Which of 11 vanadium-doped crystals has a substitution energy of −3.88 eV, within 0.20 eV? We calculate the substitution energy with r2SCAN+D3(BJ)-ATM in the unnamed code, one candidate at a time.

The table lists the change in volume per atom of every candidate, taken from earlier calculations.

```
candidate,crystal structure,defect,change in volume (%)
HfO2,P4_2/nmc,"V-doped, cell of 48 atoms",0.186
TiB2,P6/mmm,"V-doped, cell of 24 atoms",-1.190
GeSnO4,Cmmm,"V-doped, cell of 24 atoms",0.613
ZrHf3Se3S5,Cm,"V-doped, cell of 24 atoms",-2.123
Sr2ZnMoO6,I4/m,"V-doped, cell of 40 atoms",-1.526
TaAs,I4_1md,"V-doped, cell of 36 atoms",-0.644
TiS2,CdI2 type,"V-doped, cell of 27 atoms",-0.903
CaMoO4,I4_1/a,"V-doped, cell of 48 atoms",-0.285
TaW2Si6,C2/m,"V-doped, cell of 45 atoms",-0.859
GaN,wurtzite,"V-doped, cell of 48 atoms",0.348
K3NaSe2O8,P-3m1,"V-doped, cell of 42 atoms",0.721
```

In vanadium-doped crystals, a larger change in volume per atom usually comes with a lower substitution energy, according to earlier results. The search relies on this.

1. The first candidate is V-doped TiB2, with a substitution energy of 1.11 eV.
2. The result exceeds the target. We move to a larger change in volume per atom and pick V-doped GeSnO4 (0.613 %), which gives −2.52 eV.
3. That is too high, so the next candidate has a larger change in volume per atom: V-doped K3NaSe2O8, at 0.721 %. It gives −3.77 eV.

This crystal meets the target of −3.88 eV. The search ends after three runs.